### Tuning the volume per atom of SiSeS (P1) through the share of Si replaced by Sn

Using VASP with PBEsol, runs at several settings were made to find the share of Si replaced by Sn at which the volume per atom of SiSeS (P1) is 27.93 Å³, within 0.30 Å³. Only the settings 0, 25, 50, 75 and 100 % were available for the runs.

The first run, at 0 %, gives 23.61 Å³. A value below the target was obtained in the first run, which used a setting at one end of the range. The search is therefore continued on the one remaining side, with 25 %. The result is 25.07 Å³.

A linear estimate from the last two runs puts the target near 74 %, so I chose the nearest available setting, 75 %, where the result is 27.81 Å³. This is close enough to the target of 27.93 Å³, so the search ended after three runs.